For AlGa3P4 (P-43m), the question was at which share of Ga replaced by B its density would equal 3.7 g/cm³, to within 0.1 g/cm³. Runs with PBEsol in Quantum ESPRESSO were made to answer it. Runs were possible at 0, 33.3, 66.7 and 100 % and at no intermediate or further settings.

A first run was made at 100 % and gave 2.8 g/cm³. Since the first run was at the limit of the range and gave too low a value, every remaining candidate lay on one side of it. The following run used 66.7 % and returned 3.2 g/cm³.

A linear estimate from the last two runs put the target at about 25 %, so the next run was made at the nearest available setting, 33.3 %. It gave 3.5 g/cm³. A straight line through the last two runs reached the target at about 11 %. The nearest available setting was 0 %, which gave 3.7 g/cm³. This met the target within the tolerance, which concluded the search.